We searched for the thickness of a film with (101) faces that gave Zr2Au (I4/mmm) a density of states near the Fermi level of 0.796 states/eV per atom, within 0.020 states/eV per atom. The calculations used PBEsol in SIESTA. The answer had to come from runs at 6.3, 9.4, 12.6 and 15.7 Å. Those were the only settings allowed.

At 9.4 Å, the first run gave 0.837 states/eV per atom. This was too high. With one run only, the direction was unknown. A run at 12.6 Å gave 0.788 states/eV per atom. The target was 0.796 states/eV per atom, and this result fell within the tolerance. The search ended.